How I found the pressure for a chosen minimum direct gap in YScAl2O6 (P2_1/c)

To find the pressure that brings the minimum direct gap of YScAl2O6 (P2_1/c) to 3.31 eV (within 0.01 eV), I ran a series of PBEsol calculations in VASP. My runs are limited to 0, 2.5, 5 and 7.5 GPa, with nothing in between.

I started at 5 GPa and got 3.39 eV.
This is above the target, but one run isn't enough to know where to go, so the second run was at 7.5 GPa, giving 3.47 eV.
A linear estimate from the last two runs gives roughly 2.5 GPa, so the next run was at 2.5 GPa, the closest I can do, with 3.31 eV.
This is close enough to 3.31 eV, so no further runs were needed.